The task is to find the biaxial strain in the (100) plane at which Zn2GaCuTe4 (I-42m) has a volume per atom of 28.03 Å³, within 0.04 Å³, using AM05 in VASP 6.6.1. The choice is limited to -1.6, -0.8, 0, +0.8 and +1.6 %, since runs are possible only there.

A first run at 0 % yields 27.61 Å³. +0.8 % comes next and gives 27.82 Å³. It was chosen because the value so far is too low and stretching a crystal usually gives it more volume.

A straight line through the last two runs reaches the target at about +1.60 %. The nearest available setting, +1.6 %, gives 28.01 Å³. This is within the tolerance, so the search ends after three runs.